Our target is a minimum direct gap of 3.46 eV for Ga3AlN4 (Cm), within 0.02 eV, and the setting to vary is the biaxial strain in the (001) plane. Each run is a GLLB-SC calculation in GPAW. The crystal structures had already been relaxed with PBE before these calculations were made. Any answer has to come from a short list, since runs are available at -1, 0, +1 and +2 % and nowhere in between.

The opening run is made at -1 % and returns 3.71 eV. The search began at an extreme setting, and the result came out too high. That leaves settings on one side only. Trying 0 % next gives 3.63 eV.

If the last two results are joined by a straight line, the target lies at about +2.1 %. The nearest setting available, +2 %, gives 3.23 eV. A linear estimate from the last two runs points to roughly +0.8 %, so the next run is at +1 %, the nearest available, giving 3.45 eV. That is within the tolerance, so the search stops here.